We want the lattice parameter a of Sr2ZrHfO6 (Amm2) to be 8.21 Å, within 0.01 Å. The question is which pressure gives this. Calculations with PBE in VASP answer it. A calculation is possible at 0, 2, 4 and 6 GPa, but at no other setting.

At 4 GPa, the first calculation gives 8.24 Å. We have a value that is too high. It is known that pressure usually shortens the lattice parameters. This points to 6 GPa as the next setting. That run gives 8.21 Å. The result lies within the tolerance. We are done after two runs.